### Films that contain tantalum: a search by ionisation energy

We search 10 films that contain tantalum for one with an ionisation energy of 6.10 eV, allowing 0.10 eV either way. Each candidate is calculated on its own, with HSE06 in VASP 6.6.1. Before these calculations, the crystal structures had been relaxed with a different method, PBEsol.

From earlier calculations we already know the band gap of each candidate. Here they are:

```
candidate	crystal structure	film	band gap (eV)
LaTaO4(001)	P2_1/c	11.5 Å	5.420
Ta2FeO6(100)	P4_2/mnm	7.2 Å	2.066
Ta2O5(110)	Cmmm	11.1 Å	3.855
TaCuS3(001)	Pnma	5.8 Å	1.296
TaNbO5(010)	Cm	9.6 Å	3.533
TaNbAs2(010)	Imm2	3.4 Å	0.301
LaTaSi2O8(100)	I-4m2	10.3 Å	4.594
TaBiTe4(100)	Pmn2_1	7.7 Å	0.985
LiTaO3(11-20)	R3c	10.3 Å	4.977
NaTaO3(001)	Pnma	8.2 Å	3.818
```

To choose well, we use what earlier results show for films that contain tantalum, namely that a larger band gap mostly comes with a higher ionisation energy.

The first candidate is NaTaO3(001), which gives 7.30 eV. Since the result is too high, the next candidate should have a smaller band gap. We take Ta2FeO6(100) (2.066 eV) and get 6.72 eV. To bring the value down, we go to a crystal with a smaller band gap: TaBiTe4(100), at 0.985 eV. This gives 5.16 eV. A linear estimate based on the last two results points to a band gap of about 1.636 eV. We pick TaCuS3(001), whose band gap of 1.296 eV is nearest among the remaining crystals, and get 6.10 eV. This is the one we were after, with the target of 6.10 eV met, and the search ends after four runs.